The search covers 15 crystals that contain sulfur, looking for one with a volume per atom of 29.3 Å³, within 0.6 Å³. Each candidate is calculated separately with PBEsol in CP2K.

The mean atomic mass of every candidate is already known and listed below.

```
candidate	mean atomic mass (u)
ZrSnS4 (Pc)	56
K2Y2S3O (Pm)	46
LiCrS2 (C2/m)	31
LiGaS2 (Pna2_1)	35
SnPb3TeSe2S (Pmm2)	132
TlBiS2 (R-3m)	119
SnSO (P2_13)	56
MnS (R-3m)	43
ZnCu2SiSe2S2 (C2)	55
Cr2SeS (P3m1)	54
LaCuS2 (P2_1/c)	67
MgZn3S4 (P3m1)	44
LiNbS2 (P6_3/mmc)	41
ZnS (P6_3mc)	49
Pb6Te3Se2S (C2/m)	151
```

A pattern from earlier results for crystals that contain sulfur helps here: those whose mean atomic mass is higher mostly have a volume per atom that is larger.

For LaCuS2, the first candidate, the result is 20.1 Å³. The result is too low. Aiming higher, we pick a candidate with a higher mean atomic mass, namely SnPb3TeSe2S with 132 u, and obtain 29.6 Å³. That is close enough to the target to end the search, after two runs, with this crystal.